# Setting the volume per atom of CrN (WC type) by adjusting the biaxial strain in the (11-20) plane

For CrN (WC type), I determine with PBE calculations in VASP 6.6.1 the biaxial strain in the (11-20) plane at which the volume per atom comes to 7.90 Å³ within 0.03 Å³. The settings available to me were -2.4, -1.2, 0, +1.2 and +2.4 %, and I have no results in between.

My first run, at 0 %, gives 8.06 Å³.

At this point my result was too high. It is known that stretching a crystal usually gives it more volume, so the next setting I chose was −1.2 %, and it yielded 7.92 Å³.

The result agrees with 7.90 Å³ within the tolerance, which concluded the search. In total I made two runs.